# AlGa2As2P (Imm2): setting the volume per atom by strain along [001] under uniaxial stress

Calculations with GFN1-xTB, run in tblite, are used to find the strain along [001] under uniaxial stress at which AlGa2As2P (Imm2) has a volume per atom of 22.941 Å³ to within 0.010 Å³. Calculations are restricted to -1.2, 0, +1.2 and +2.4 %, with no values in between.

Starting at 0 % gives 22.737 Å³. Current value: too low. As stretching a crystal usually gives it more volume, the search turns to +1.2 %, which returns 22.836 Å³. The straight line through the two most recent runs meets the target at about +2.5 %. At +2.4 %, the nearest setting, the result is 22.941 Å³. This is within the tolerance, so the search ends.